### Control of lattice parameter b in Bi4Te3 (C2/m) by share of Bi replaced by As

Calculations with SG4 in VASP 6.6.1 are used to find the share of Bi replaced by As that brings the lattice parameter b of Bi4Te3 (C2/m) to 4.41 Å within 0.02 Å. Calculations are available only at the following settings: 0, 37.5, 62.5, 75 and 100 %.

The first run, at 62.5 %, gives 4.13 Å. The result lies below the target. To establish the direction, a second run is carried out at 37.5 %, which yields 4.26 Å. The linear estimate based on the last two runs is approximately 9 %. The closest setting that can be used is 0 %, and it yields 4.42 Å. The result agrees with the target of 4.41 Å within the tolerance, so no further runs are needed.

For reference, the complete set of runs is tabulated below in the sequence in which they were carried out.

```
share replaced (%)  b (Å)
62.5                 4.13
37.5                 4.26
0                    4.42
```